# Finding the right biaxial strain in the (001) plane for a chosen band gap in La2Ti2O7 (Fd-3m)

The goal is a band gap of 3.04 eV for La2Ti2O7 (Fd-3m), give or take 0.02 eV. The question is what biaxial strain in the (001) plane gets there. We use r2SCAN calculations in VASP 6.6.1 to find out. Runs were possible at a fixed set of settings only. These were 0, +1, +2 and +3 %.

We start at 0 %. The result is 3.29 eV.

With +1 %, the value is 3.19 eV. This setting comes next because the first run, at one end of the range, gave a value that was too high. Only one side was left to try.

This is closer, but not there yet. We push on to +3 % and get 2.98 eV.

Draw a straight line through the last two points. It reaches the target near +2.4 %. At +2 %, the nearest option, the result is 3.09 eV.

So the search stops here. The results for +2 % and +3 %, which are neighbours, enclose 3.04 eV. Still, neither is within the tolerance. The closer result belongs to +2 %: 3.09 eV. A straight line between the two would meet the target at about +2.5 %.